# Searching among crystals that contain silicon for a set value of effective electron mass

This search covers 12 crystals that contain silicon. The target is an effective electron mass of 0.730 mₑ, within 0.020 mₑ. PBEsol calculations in SIESTA are run for one candidate at a time. The atomic positions and cell shapes were taken from a prior PBE relaxation.

The band gap of each candidate is known from earlier calculations. The values are listed below.

```
candidate,band gap (eV)
Cs4Na3LiSi2O8 (P1),3.170
Si5GeC6 (P3m1),1.625
Si2PbN4 (I-42d),0.806
Hf4SiGe3O16 (P-43m),4.791
SnSiO4 (P2),2.477
Mg2SiSnAs4 (C2),0.823
SnSiO4 (Cc),2.999
Si3Ge3N8 (C2),2.693
Si5SnC6 (P3m1),0.760
Mg3ZnSi4N8 (R-3m),2.635
ZrSi2O6 (C222),5.053
MgZn3Si4N8 (R-3m),2.323
```

Earlier results indicate a rule for crystals that contain silicon. Those with a larger band gap mostly show a larger effective electron mass. The search relies on this rule.

First, Si2PbN4 is calculated. The result is 0.275 mₑ. Too low, so we move to a larger band gap. The candidate is Hf4SiGe3O16, at 4.791 eV. The calculation yields 0.727 mₑ. This crystal meets the requirement. The search ends after two runs.